**Tuning the density of Y2AlGaNi8 (Cmmm) by biaxial strain in the (010) plane**

Using UPET 0.3.1 with PET-OMat-S, we change the biaxial strain in the (010) plane for Y2AlGaNi8 (Cmmm) until its density lies within 0.01 g/cm³ of 7.27 g/cm³. The available settings are -0.5, 0, +0.5 and +1 %, and no others.

Starting point: +1 %, giving 7.23 g/cm³.
The value so far is too low. Since stretching a crystal usually lowers its density, the next setting is +0.5 %, which gives 7.27 g/cm³.
That meets the target 7.27 g/cm³ within the tolerance. Search complete after two runs.